For Si2Ge (Cm), we look for the pressure at which the mean nearest-neighbour distance equals 2.405 Å within 0.002 Å. Each run uses GFN1-xTB in tblite. We can run the calculation only at 0, 2, 4 and 6 GPa.

We begin at 0 GPa and obtain 2.439 Å. So far the value is too high. Given that pressure usually brings the atoms closer together, the search turns to 2 GPa, where the calculation yields 2.421 Å.

A straight line through the two latest runs meets the target near 3.8 GPa. The closest setting on offer is 4 GPa. It returns 2.405 Å. This lies within the tolerance, and the search ends after three runs.